For Li3Ni2SbO6 (C2/c), the biaxial strain in the (100) plane is varied until the mean nearest-neighbour distance is 2.008 Å within 0.001 Å. Each run is a PET-OMat-S calculation in UPET. We can run at -0.75, 0, +0.75 and +1.5 %, nothing in between.

First run at 0 % gives 2.006 Å. Next run: +1.5 %, chosen because the value is too low and stretching a crystal usually moves its atoms apart. It gives 2.017 Å. The results at 0 % and +1.5 % bracket the target. A run at +0.75 %, in between, gives 2.012 Å. Neither 0 % nor +0.75 % is within the tolerance, although 2.008 Å falls between their results and no available setting lies between them. Best: 0 %, 2.006 Å. Interpolating linearly gives about +0.25 %.